Using PET-OMAD-S in UPET, I looked for the shear strain between [001] and [010] that brings the mean nearest-neighbour distance of GeO2 (Pbcn) to 1.875 Å, to within 0.001 Å. I should say that runs are possible at 0, +1.8, +3.6 and +5.4 % and at nothing in between.

The first run was at +5.4 %, with a result of 1.863 Å. Next comes +1.8 %, with a result of 1.872 Å. The reason for this choice is that the first run, at an end of the available settings, gave a value that was too low, which leaves only one side open. A linear estimate from the last two runs gives about +0.6 %. The next run was therefore at 0 %, the nearest available setting, with a result of 1.875 Å. This result is close enough to 1.875 Å, so no further runs are needed. The search took three runs in total.